Among 11 crystals that contain tin, I looked for one with a density of states near the Fermi level of 0.205 states/eV per atom (within 0.020 states/eV per atom), calculating candidates one by one with rev-vdW-DF2 in Quantum ESPRESSO 7.5.

The mean atomic mass is already known for all candidates:

| candidate | structure | mean atomic mass (u) |
|---|---|---|
| TiMoSnTe6 | Cm | 114.24 |
| CuGe2SnTe5 | P3m1 | 107.28 |
| HfSi3SnC3 | R3m | 52.19 |
| TaSi3SnC3 | R3m | 52.49 |
| Ti2Ge2SnC | P3m1 | 61.95 |
| CuSnO2 | Pm | 53.56 |
| Sn2Te3S | P3m1 | 108.71 |
| MoSnTe4 | P3m1 | 120.84 |
| PbSnS3 | R3m | 84.42 |
| PtWSnTe6 | P3m1 | 140.36 |
| Si3Ge2Sn2C3 | R3m | 50.30 |

As a guide, earlier results for crystals that contain tin suggest that a higher mean atomic mass usually goes with a higher density of states near the Fermi level, and candidates are chosen on that basis.

The calculation for Ti2Ge2SnC, the first candidate, gives 0.564 states/eV per atom. The value is too high. Moving to a lower mean atomic mass, the next candidate was HfSi3SnC3, with 52.19 u, and it gave 0.300 states/eV per atom. That is too high, so the next candidate should have a lower mean atomic mass: Si3Ge2Sn2C3, at 50.30 u. It gave 0.152 states/eV per atom. I have to report that the search did not turn up the crystal. From the data collected so far, and following the selection rule, its mean atomic mass ought to lie between 50.30 u and 52.19 u. No candidate that has not yet been tried sits in that window. For reference, the closest result was 0.152 states/eV per atom for Si3Ge2Sn2C3.